# Search among crystals that contain carbon for a wanted mean nearest-neighbour distance

This search went through 11 crystals that contain carbon to find one with a mean nearest-neighbour distance of 2.245 Å, within 0.030 Å, with the mean nearest-neighbour distance obtained for each candidate in turn from PBE calculations in VASP.

The known mean atomic mass of each candidate is given below.

| candidate | mean atomic mass (u) |
|---|---|
| W4Si5C3 (Cm) | 75.98 |
| Hf4ZnPbC2 (P-6m2) | 126.32 |
| Ca2Hg2CS (P-6) | 87.57 |
| CrMo3CN3 (Pm) | 49.23 |
| ZnFe3C (Pm-3m) | 48.99 |
| Ta5WC2N4 (Cm) | 97.39 |
| SiGeC4N8 (P-43m) | 18.63 |
| Zn6Cu2CO (P4/mmm) | 54.74 |
| Na3LiC2O6 (Cm) | 16.33 |
| Ta2W2CN3 (Fmm2) | 97.95 |
| TiCrAlC (P-3m1) | 34.71 |

We used a trend seen in earlier results for crystals that contain carbon: a higher mean atomic mass mostly went with a larger mean nearest-neighbour distance.

We started with SiGeC4N8, which gave 1.284 Å. The value fell short of the target, so the search turned to a crystal with a higher mean atomic mass, Ta2W2CN3 at 97.95 u. The result was 2.212 Å. That was too low, so a crystal with a higher mean atomic mass came next: Hf4ZnPbC2, whose mean atomic mass was 126.32 u. It gave 2.474 Å. After three runs, the search was stopped. The results and the search rule placed the mean atomic mass of the wanted crystal between 97.95 u and 126.32 u, and no remaining candidate had a value there. Of the crystals computed, Ta2W2CN3 came closest, with 2.212 Å against the target of 2.245 Å.